At which biaxial strain in the (0001) plane does the band gap of AlGa5N6 (P3m1) come to 2.48 eV, within 0.01 eV? This is answered with calculations using r2SCAN in VASP. All structures used here had first been relaxed with PBEsol. At settings other than 0, +0.8, +1.6 and +2.4 %, no runs could be done.

At +2.4 %, the first calculation gives 2.35 eV.

With the first run at the limit of the range and its value too low, only the settings on the far side were left to try. +1.6 % came next and gave 2.48 eV. The result lies close enough to 2.48 eV to count as a match, and the search stopped here.